For Mg4OF6 (P4_2/nmc), the question is which share of Mg replaced by Ca gives a formation energy of −3.48 eV/atom, with a tolerance of 0.03 eV/atom. The runs use LDA in CP2K. Calculations are available only at 0, 50, 75 and 100 %.

The calculation at 100 %, the first in the series, gives −3.99 eV/atom. At the first setting, which lies at the edge of the range, the value was too low. The search continues on the only side left, with 50 %, and the result is −3.69 eV/atom. By a linear estimate from the last two runs, the target lies at about 15 %. The closest setting that can be used is 0 %, and it gives −3.48 eV/atom. The target is reached within the tolerance, and the search finishes here.

The runs are listed here in the order in which they were made.

```
share replaced (%)  formation energy (eV/atom)
100                                      −3.99
50                                       −3.69
0                                        −3.48
```